### Locating the strain along [001] under uniaxial stress at which ZrMoC2 (P4/mmm) reaches a target Fermi velocity

The question is which strain along [001] under uniaxial stress brings the Fermi velocity of ZrMoC2 (P4/mmm) to 6.26 ×10⁵ m/s, within 0.01 ×10⁵ m/s. Calculations with PBEsol in SIESTA answer it. Runs are available only at 0, +0.75, +1.5 and +2.25 %.

Run 1 at 0 % yields 6.38 ×10⁵ m/s. Run one sat at the edge of the available settings and came out too high. With one side left to search, +1.5 % is next. Result: 6.26 ×10⁵ m/s. This is within tolerance. The search ends.